This search sought the biaxial strain in the (10-10) plane giving Zn3Cd2O5 (R3m) a volume per atom of 13.97 Å³, within 0.03 Å³. All runs used PBE with VASP 6.6.1. Runs were possible only at -1.5, 0, +1.5 and +3 %.

A first calculation at +1.5 % returned 14.30 Å³. The last value came out too high. As stretching a crystal usually gives it more volume, the appropriate side was clear, and -1.5 % produced 13.96 Å³. That met the target of 13.97 Å³ within the tolerance, which closed the search. Between the runs, 13.97 Å³ itself corresponded to about -1.41 %, by interpolation.